## What number of layers gives BN (R3m) the minimum direct gap we want?

At which number of layers does the minimum direct gap of BN (R3m) reach 4.230 eV, give or take 0.030 eV? Calculations with LDA in FLEUR MaX-R8.1 can answer that. The crystal structures were relaxed beforehand with rev-vdW-DF2, a different method from the one used for these values. Only 1, 2, 3 and 5 layers are available as settings for the runs.

We start at 2 layers and get 4.366 eV. The value is above the target, and it is not yet clear which way the setting should change. At 3 layers the result is 4.222 eV. This meets the target of 4.230 eV within the tolerance, so no further runs are needed. In all, the search took two runs.